# The pressure at which MoSn2Se4S2 (P-3m1) reaches a chosen mean nearest-neighbour distance

For MoSn2Se4S2 (P-3m1), the mean nearest-neighbour distance is to be brought to 2.591 Å, within 0.001 Å, by choosing the pressure. Calculations with rev-vdW-DF2 in VASP at different settings settle the question. Here the available settings are 0, 1.5, 3 and 4.5 GPa, and results exist for no others.

A first calculation at 0 GPa yields 2.618 Å. The result up to now is too high. It is known that pressure usually brings the atoms closer together, so the setting should be changed in that sense, and we therefore try 3 GPa, obtaining 2.600 Å. Drawing a straight line through the last two results, we expect the target near 4.5 GPa. We therefore run at 4.5 GPa, the closest available setting, and obtain 2.592 Å. With this result inside the tolerance, the search is finished.